### Tuning the pressure to reach a chosen volume per atom in RbScHf2O6 (Amm2)

Take RbScHf2O6 (Amm2). We change its pressure until the volume per atom is 14.0 Å³, within 0.1 Å³. The calculations are PET-OMat-S, done in UPET. Nothing between the listed points is computed. The available settings are 0, 2.5, 5 and 7.5 GPa.

The search begins at 0 GPa, which gives 14.2 Å³. Right now we are too high. From physics, pressure lowers the volume per atom. So the next run should use 5 GPa. That run gives 13.7 Å³. Use the last two points for a linear estimate. That gives about 2.0 GPa. The available setting nearest to it is 2.5 GPa, with 13.9 Å³. This meets the target 14.0 Å³ within the tolerance. No more runs are needed.